Finding the biaxial strain in the (001) plane for a target in-plane stress in Ga5As4P (I-4)

At which biaxial strain in the (001) plane does the in-plane stress of Ga5As4P (I-4) come to 0.8 GPa, within 0.2 GPa? This is answered with calculations in ABINIT, using PBE. We can run calculations at the following settings only: -1.5, -0.75, +0.75 and +1.5 %.

The first setting tried is +1.5 %. The calculation gives 1.6 GPa. The current value is too high. From physics, more stretching needs more tensile stress. The search therefore moves to +0.75 %. This run gives 0.8 GPa. The result falls inside the tolerance. The search is complete.